The aim was to find the share of Zn replaced by Hg at which the mean nearest-neighbour distance of ZnCd3S4 (Cm) reached 2.4820 Å, within 0.0050 Å. This was done with PBEsol calculations in VASP 6.6.1. Only the settings 0, 33.3, 66.7 and 100 % were available for the runs.

Starting at 0 %, the first result was 2.4239 Å. At the outermost setting the value was too low. This left the settings on one side only, and of these 33.3 % was taken next. It gave 2.4481 Å. A straight line through the last two runs reached the target at about 80 %. The nearest available setting was 66.7 %, which gave 2.4818 Å. That value was close enough to 2.4820 Å, and no further runs were made. In total the search took three runs.